The task is to find the pressure at which ZrZnAl2N4 (Pm) has a band gap of 2.474 eV, to within 0.007 eV. Calculations with PBEsol, run in GPAW 26.7.0, are used for this. The setting can take only the values 0, 3, 6 and 9 GPa, and each run uses one of these.

A first calculation at 0 GPa gives 2.420 eV. An extreme setting was used first, and the value it produced is below the target. Because no setting lies further out, the search proceeds inward to 3 GPa, which gives 2.476 eV.

Since this value is within the tolerance, no further run is needed. In total, the search took two runs. Interpolation between the calculated points puts exactly 2.474 eV near 2.89 GPa.